Target: a bulk modulus of 154.1 GPa, within 5.0 GPa. Candidates: 8 crystals that contain germanium. Method: MACE-MPA-0+D3(BJ) in MACE, one candidate at a time.

Earlier calculations provide the volume per atom for all candidates, as listed here.

```
candidate	structure	volume per atom (Å³)
GeSn3Se8	P2/m	24.7
In2Ge4O11	P-1	16.5
MgGeN2	R3m	12.2
SiGeSn2O8	Cmmm	10.5
Ge3N2O3	Cmcm	10.9
Li4Cd2SiGeO8	C2	12.2
Mg2TiGeO6	R3	10.1
MgGeO3	R-3c	11.0
```

Earlier results for crystals that contain germanium show that those with a larger volume per atom mostly have a lower bulk modulus. This guides the choice.

Candidate 1 is Li4Cd2SiGeO8, with a result of 79.6 GPa.

This is too low. So a crystal with a smaller volume per atom is next: SiGeSn2O8, with 10.5 Å³. It gives 217.9 GPa.

A straight line through the last two results points to a volume per atom of about 11.3 Å³. So MgGeO3, with 11.0 Å³, is next. This gives 114.5 GPa.

This falls short. The next candidate, Ge3N2O3, has a smaller volume per atom of 10.9 Å³. Its result is 153.3 GPa.

This crystal is the match. The search took four runs.